The biaxial strain in the (001) plane is sought at which Sc3InN (Pm-3m) has a density of 5.065 g/cm³, with a tolerance of 0.020 g/cm³. Calculations with PBEsol in VASP decide the question. Only the settings -4.5, -3, -1.5 and 0 % can be computed.

The search begins at −1.5 %, where the value obtained is 5.189 g/cm³.

The current result is too high, and stretching a crystal usually lowers its density. The search therefore moves to 0 %. Result: 5.072 g/cm³.

The deviation from 5.065 g/cm³ is within the tolerance. The search is complete after two runs.